Using the biaxial strain in the (0001) plane to bring the volume per atom of TaSbSe4 (P-6m2) to a chosen value

We wanted to find the biaxial strain in the (0001) plane at which TaSbSe4 (P-6m2) had a volume per atom of 22.72 Å³, give or take 0.07 Å³. For that we ran PBE+D3(BJ) in VASP 6.6.1. Only the settings -3, -2, -1 and 0 % are admissible for the calculations.

We opened with a run at 0 %. It returned 23.31 Å³. At this point the value was too high. We knew that stretching a crystal usually gives it more volume, so we moved to -1 %, which gave 22.94 Å³.

Joining the last two results with a straight line pointed to about -1.6 % for the target. The run at -2 %, the nearest available setting, gave 22.57 Å³. In the end no setting worked. The target of 22.72 Å³ lay between the results for -2 % and -1 %, which were neighbours, but neither result fell within the tolerance. The closer one was -2 %, with 22.57 Å³. A straight line between the two results reached the target at about -1.6 %.